### Matching a target density within crystals of space group P6_222

We search 10 crystals of space group P6_222 for a density of 2.130 g/cm³ within 0.200 g/cm³, computing one candidate at a time with PBE in VASP.

The mean atomic mass is known for all candidates and appears in the following table.

| candidate | mean atomic mass (u) |
|---|---|
| LaAl2B | 51 |
| SnO2 | 50 |
| TiO2 | 27 |
| GeS2 | 46 |
| BeF2 | 16 |
| ZnTe | 96 |
| LaAl2P | 56 |
| TaAl2 | 78 |
| LaMg2B | 50 |
| HfSn2 | 139 |

We pick candidates with a simple rule that holds for crystals of space group P6_222: a higher mean atomic mass usually comes with a higher density.

The search begins with SnO2. The calculation yields a density of 3.583 g/cm³. Since the value exceeds the target, BeF2 comes next, with a lower mean atomic mass of 16 u. It gives 2.070 g/cm³. The value is close enough to 2.130 g/cm³, so this crystal is the answer.